Exercise: which of 9 crystals of space group I4/m that contain oxygen has a maximum zone-centre phonon frequency without LO shift of 567 cm⁻¹, within 20 cm⁻¹? The maximum zone-centre phonon frequency without LO shift is calculated with rigid-ion Morse in LAMMPS, one candidate at a time.

From earlier calculations, the candidates have the following values of mean nearest-neighbour distance.

```json
[
  {"candidate": "Sr2ZrSnO6", "mean nearest-neighbour distance (Å)": 2.18},
  {"candidate": "Ba4SrO5", "mean nearest-neighbour distance (Å)": 2.65},
  {"candidate": "Ba4CaO5", "mean nearest-neighbour distance (Å)": 2.55},
  {"candidate": "Ca2ZrSnO6", "mean nearest-neighbour distance (Å)": 2.13},
  {"candidate": "Ca2TiSnO6", "mean nearest-neighbour distance (Å)": 2.06},
  {"candidate": "Mg4ZnO5", "mean nearest-neighbour distance (Å)": 2.10},
  {"candidate": "Mg2ZrSnO6", "mean nearest-neighbour distance (Å)": 2.09},
  {"candidate": "Ca2ZrTiO6", "mean nearest-neighbour distance (Å)": 2.06},
  {"candidate": "Ca4ZnO5", "mean nearest-neighbour distance (Å)": 2.24}
]
```

For crystals of space group I4/m that contain oxygen, earlier results show that those with a larger mean nearest-neighbour distance mostly have a lower maximum zone-centre phonon frequency without LO shift, so the choice follows mean nearest-neighbour distance.

First, Sr2ZrSnO6. Its maximum zone-centre phonon frequency without LO shift comes out as 903 cm⁻¹.

This is too high, so a crystal with a larger mean nearest-neighbour distance comes next: Ba4CaO5, with a mean nearest-neighbour distance of 2.55 Å. It gives 413 cm⁻¹.

The result is below the target, so we move to a smaller mean nearest-neighbour distance and take Ca4ZnO5, at 2.24 Å. Result: 563 cm⁻¹.

The search ends here: this crystal is the one sought, after three runs.